We want the biaxial strain in the (001) plane at which the minimum direct gap of KTaO3 (cubic perovskite) comes to 5.066 eV, give or take 0.008 eV, and we are finding it with PBE0@PBE in GPAW. Before these calculations, we relaxed all structures with r2SCAN. We can carry out the calculations at -2.4, -1.2, 0, +1.2 and +2.4 %, and at no other settings.

The first run, at 0 %, gives 5.200 eV. Since the value is too high and one run can't show the direction, we checked +2.4 % as well, which gives 5.068 eV. That does it. At +2.4 % the result is 5.068 eV, which meets the target of 5.066 eV, after two runs in total.